Here I looked for the pressure that gives H4CN2O (P2_12_12) a minimum optical phonon frequency of 77 cm⁻¹, allowing a deviation of 1 cm⁻¹. All runs used r2SCAN+D3(BJ) in the unnamed plane-wave code. Keep in mind that we can only run the calculations at 0, 0.5, 1 and 2 GPa, so the answer has to be one of those settings.

I started at 0 GPa, which gives 92 cm⁻¹.

Starting at an extreme setting has a useful consequence here: the value was too high, so every remaining candidate lies on the same side. The next run used 1 GPa and returned 82 cm⁻¹.

That step went the right way but not far enough, so the next run is at 2 GPa, further on. It gives 77 cm⁻¹.

Since this is within the tolerance, the search is finished, with three runs in total.

If it helps, this table lists each run from the first to the last.

| pressure (GPa) | min. optical phonon at Γ (cm⁻¹) |
|---|---|
| 0 | 92 |
| 1 | 82 |
| 2 | 77 |